### Step by step: matching a target density among crystals that contain tantalum

We have 11 crystals that contain tantalum, and we want to find one with a density of 7.68 g/cm³, within 0.30 g/cm³. The density is calculated with MACE-MPA-0 in MACE, one candidate at a time. To guide the search, we can use the mean atomic mass, which is known for all candidates. Here it is:

| candidate | mean atomic mass (u) |
|---|---|
| YTaO4 (P2_1) | 56 |
| Ta3Mo3N4 (P4mm) | 89 |
| TaAlSiC (R3m) | 62 |
| RbLiTa2O6 (Amm2) | 55 |
| HfTaN2 (P4/mmm) | 97 |
| Li2Ta (Cmmm) | 65 |
| KSrTaNbO6 (F-43m) | 50 |
| K6TaNbO16 (C2) | 32 |
| TaNbAl2O8 (I-4m2) | 38 |
| Ta6O (C2/m) | 157 |
| Ta2WGe6 (C222) | 109 |

Earlier calculations on crystals that contain tantalum show a trend that guides our choice: crystals of this kind with a higher mean atomic mass mostly have a higher density.

The first candidate is RbLiTa2O6. Its density comes out as 6.93 g/cm³.

Too low. So the next pick has a higher mean atomic mass. TaAlSiC, with 62 u, gives 7.76 g/cm³.

This lies close enough to 7.68 g/cm³, so the search ends with this crystal after two runs.